# Finding the right share of F replaced by H for a chosen density in MgF2 (rutile)

The task is to find the share of F replaced by H at which MgF2 (rutile) has a density of 2.5 g/cm³, within 0.1 g/cm³, using PBE calculations in GPAW. The search is confined to 0, 37.5, 62.5, 75 and 100 %, as these are the only settings at which runs can be made.

To begin with, a calculation at 100 % yields 1.4 g/cm³. With the first run at a limit of the range and its value too low, the remaining candidates all lie on one side. Trying 75 % next gives 1.8 g/cm³. By a linear estimate from the last two runs, the target lies near 31 %. The run at 37.5 %, the nearest setting available, gives 2.5 g/cm³. With that, the target of 2.5 g/cm³ is met within the tolerance after three runs.